Which of 13 carbon interstitials has a defect formation energy of 1.086 eV, within 0.200 eV? The defect formation energy is calculated with PET-OMAD-S in UPET, one candidate at a time. The table below lists the maximum shift of a host atom of every candidate, taken from earlier calculations.

| candidate | crystal structure | defect | max. shift of a host atom (Å) |
|---|---|---|---|
| Zr | hcp | C interstitial, cell of 37 atoms | 0.021 |
| TiAg | P4/nmm | C interstitial, cell of 33 atoms | 0.162 |
| ZrHfTiN3 | P3m1 | C interstitial, cell of 25 atoms | 1.276 |
| TiSi | Pnma | C interstitial, cell of 33 atoms | 0.183 |
| CuIr2S4 | spinel | C interstitial, cell of 29 atoms | 1.359 |
| WB | Cmcm | C interstitial, cell of 29 atoms | 0.542 |
| HfMo2 | cubic Laves | C interstitial, cell of 25 atoms | 0.532 |
| W2C | Pbcn | C interstitial, cell of 25 atoms | 0.132 |
| Mg3Cd | P6_3/mmc | C interstitial, cell of 25 atoms | 0.112 |
| Hf2CN | C2/m | C interstitial, cell of 33 atoms | 1.347 |
| TaNbIn2N4 | P-6m2 | C interstitial, cell of 33 atoms | 0.763 |
| Ti2C | Fd-3m | C interstitial, cell of 25 atoms | 0.068 |
| ScTaH2 | Pmmm | C interstitial, cell of 33 atoms | 0.204 |

Earlier results for carbon interstitials show that those with a larger maximum shift of a host atom mostly have a higher defect formation energy. This guides the choice.

The search starts with the C interstitial in ScTaH2, which gives 0.169 eV. To bring the value up, we pick a crystal whose maximum shift of a host atom is larger: the C interstitial in HfMo2, at 0.532 Å. The result is 1.051 eV. The search is therefore complete after two runs, and this crystal is the answer.